The question is at which strain along [110] under uniaxial stress the volume per atom of Na2SrV4O12 (P4/nbm) reaches 14.731 Å³, within 0.020 Å³. I answered it with PBEsol calculations in Quantum ESPRESSO. For reference, the setup only allows runs at -3, -1.5, 0, +1.5 and +3 %.

The first run, at +3 %, gives 14.802 Å³.
As the value is too high and stretching a crystal usually gives it more volume, the search shifts to 0 %. That run gave 14.632 Å³.
From the last two runs, a linear estimate gives about +1.7 %. The next run is at +1.5 %, the closest setting available, and it gives 14.720 Å³.
That sits within the tolerance of the target, so no further runs are needed. Total: three runs.